# Search for a target Debye temperature among crystals of space group Cmmm

This section searches 13 crystals of space group Cmmm for a crystal with a Debye temperature of 485 K, allowing a deviation of 20 K. Calculations with PBEsol in VASP are carried out for one candidate after another.

The mean atomic mass of each candidate is already known and is listed in the table below.

| candidate | mean atomic mass (u) |
|---|---|
| SiGeO4 | 27 |
| Ge4TeSe3 | 82 |
| AgMo | 102 |
| Mg3ZnSe4 | 57 |
| RuWO4 | 58 |
| Y3TiN4 | 46 |
| Sn4TeSe3 | 105 |
| Pb4TeSe3 | 149 |
| IrRuO4 | 60 |
| Sc4AlInN6 | 34 |
| Mg3ZnO4 | 25 |
| MgCoF4 | 27 |
| VAl | 39 |

The choice is guided by earlier results for crystals of space group Cmmm, in which a higher mean atomic mass was mostly accompanied by a lower Debye temperature. For the first candidate, Mg3ZnO4, the calculated Debye temperature is 766 K. Since the result is above the target, a crystal with a higher mean atomic mass is chosen next. This is Ge4TeSe3, whose mean atomic mass is 82 u, and its result is 325 K. A straight line fitted to the previous two results reaches the target at a mean atomic mass of about 61 u. Of those not yet calculated, IrRuO4 (60 u) comes nearest and yields 503 K. This crystal meets the target of 485 K within the tolerance, and the search ends after three runs.